Looking for the biaxial strain in the (100) plane that gives Ti2VCrC4 (C2/m) a volume per atom of 8.997 Å³ (within 0.020 Å³). Using MACE-MPA-0 in MACE. Settings are limited to -1.6, -0.8, 0, +0.8 and +1.6 %. Other values cannot be run.

First calculation at 0 % gives 9.189 Å³. −1.6 % is next, because stretching a crystal usually gives it more volume and the value so far is too high. It gives 8.999 Å³. That is within the tolerance. We stop here.